Among 14 crystals of space group R-3m, the aim was an elastic constant C13 of 78 GPa to within 2 GPa. Each candidate was calculated in turn with WC in SIESTA.

The table below lists the mean nearest-neighbour distance of each candidate from earlier calculations.

| candidate | mean nearest-neighbour distance (Å) |
|---|---|
| In2BrCl | 3.1679 |
| Sn2SeS3 | 2.6203 |
| RbYS2 | 2.8833 |
| Cu7AgO4 | 1.8476 |
| MgPbN2 | 2.3245 |
| MgHgO2 | 2.0221 |
| MgGeN2 | 2.1019 |
| ZnPbS2 | 2.6579 |
| KYS2 | 2.8455 |
| Hg2SeS | 2.7658 |
| Sr2AsBr | 3.1123 |
| NaSbSe2 | 2.9296 |
| LiYS2 | 2.7017 |
| NaYS2 | 2.7728 |

In earlier results for crystals of space group R-3m, the elastic constant C13 was mostly lower when the mean nearest-neighbour distance was larger. The candidates were chosen with this in mind.

The first candidate was In2BrCl, with an elastic constant C13 of 22 GPa. To bring the value up, we picked MgPbN2, with a smaller mean nearest-neighbour distance of 2.3245 Å, and obtained 52 GPa. Since the result was too low, we chose MgHgO2, with a smaller mean nearest-neighbour distance of 2.0221 Å. It gave 57 GPa. Too low: the next choice was Cu7AgO4, whose mean nearest-neighbour distance was smaller at 1.8476 Å. The result was 110 GPa. The search ended without a match. Going by the results so far and the rule that guided the search, the wanted crystal should have had a mean nearest-neighbour distance between 1.8476 Å and 2.0221 Å, but none of the untried candidates fell in that range. The closest result was that of MgHgO2, at 57 GPa.